Which of 10 crystals of space group R-3m has a minimum direct gap of 1.95 eV, within 0.30 eV? Runs with PBE+D4 in VASP 6.6.1 test one candidate at a time.

Earlier calculations give the mean nearest-neighbour distance of each candidate. The table lists them.

```
candidate  mean nearest-neighbour distance (Å)
MgI2                                    2.9130
NaInO2                                  2.2803
LiAlO2                                  1.9631
As2Se3                                  2.6577
Bi2Se3                                  2.9048
NaHF2                                   1.4420
Bi2Te3                                  3.1036
AgHF2                                   1.4805
Mg3ZnO4                                 2.1108
Sr2HN                                   2.6381
```

Earlier data on crystals of space group R-3m: mean nearest-neighbour distance and minimum direct gap mostly move in opposite directions. So a larger mean nearest-neighbour distance points to a smaller minimum direct gap. This guides the selection.

Run 1 is for Bi2Te3. It gives 0.26 eV.

Too low. So the next candidate has a smaller mean nearest-neighbour distance. This is As2Se3, at 2.6577 Å. Result: 0.17 eV.

The result of As2Se3 contradicts the rule of thumb. It lies further from the target. The mean nearest-neighbour distance is not the only factor. The search goes on. We are below the target, so we move to a smaller mean nearest-neighbour distance and take NaInO2 (2.2803 Å). The result is 2.08 eV.

The result is within the tolerance. This crystal is the answer. The search took three runs.